The task is to find the pressure at which CsAuBr2Cl (Cm) has a lattice parameter a of 10.6015 Å, within 0.0100 Å. Calculations with PBEsol, run in GPAW, provide the answer. The available runs cover 0, 0.5, 1, 1.5 and 2 GPa and nothing in between.

The first run, at 0 GPa, gives 10.6983 Å. So far the result is too high, and pressure usually shortens the lattice parameters. That points the search toward 0.5 GPa, where the value becomes 10.6030 Å. This lies close enough to the target to end the search.